We are looking for a crystal among 14 crystals with the rock-salt structure with an elastic constant C44 of 37.5 GPa, give or take 7.0 GPa. Each candidate is calculated in turn with WC in SIESTA.

Earlier calculations give the mean nearest-neighbour distance for each candidate:

| candidate | mean nearest-neighbour distance (Å) |
|---|---|
| PbS | 2.9681 |
| LiH | 2.0021 |
| AlN | 2.0301 |
| CsH | 3.1315 |
| TiC | 2.1533 |
| ScN | 2.2373 |
| ScS | 2.5761 |
| LaS | 2.9174 |
| HfC | 2.3067 |
| ZnTe | 2.8230 |
| PbTe | 3.2344 |
| CdTe | 2.9895 |
| ZrC | 2.3405 |
| TiN | 2.1097 |

In earlier results for crystals with the rock-salt structure, the crystals with a lower elastic constant C44 were mostly the ones with a larger mean nearest-neighbour distance, so we use the mean nearest-neighbour distance to guide the search. Our first calculation is for PbTe. The result is 13.6 GPa. To bring the value up, we choose a crystal with a smaller mean nearest-neighbour distance, namely CdTe (2.9895 Å). The result is 16.0 GPa. Too low, so the next candidate should have a smaller mean nearest-neighbour distance. We take LaS (2.9174 Å) and get 24.3 GPa. The result is below the target, so we move to a smaller mean nearest-neighbour distance and try ZnTe, at 2.8230 Å. It gives 23.2 GPa. The result for ZnTe went the wrong way, so the mean nearest-neighbour distance alone does not decide it. We continue with the search. Since that falls short, we go for a smaller mean nearest-neighbour distance. ScS, with a mean nearest-neighbour distance of 2.5761 Å, gives 36.7 GPa. This is close enough to the target of 37.5 GPa, so the search ends with this crystal after five runs.